The goal is a crystal with a band gap of 2.988 eV, within 0.060 eV, from among 12 crystals that contain strontium. Each candidate is computed separately using PBEsol+U in Quantum ESPRESSO. Relaxation of the structures was done separately, with PBEsol, before the present calculations. The candidates and their known mean atomic masses are listed here.

| candidate | mean atomic mass (u) |
|---|---|
| Sr2HfTiO6 (P4/mbm) | 50 |
| Sr4ZrHf2TiO12 (P4/m) | 52 |
| SrHfTiPbO6 (Pmm2) | 62 |
| BaSrTi2O6 (R3m) | 42 |
| Sr2TiO4 (I4/mmm) | 41 |
| BaSrNiWO6 (F-43m) | 56 |
| Sr2VGaO6 (Fm-3m) | 39 |
| SrTi2SnO6 (P4/mmm) | 40 |
| BaSrHfTiO6 (I-4) | 55 |
| Sr2ZrTiO6 (P4mm) | 41 |
| Sr2CuBrO2 (R-3m) | 58 |
| Sr3VMnO8 (R3m) | 38 |

The choice is guided by earlier results for crystals that contain strontium. In these, a higher mean atomic mass mostly accompanies a larger band gap.

Starting with BaSrHfTiO6, the result is 2.779 eV.

Since the value is too low, the search moves to a higher mean atomic mass. Sr2CuBrO2, with 58 u, gives 2.985 eV.

The target was 2.988 eV. This crystal meets it within the tolerance, so the search stops here.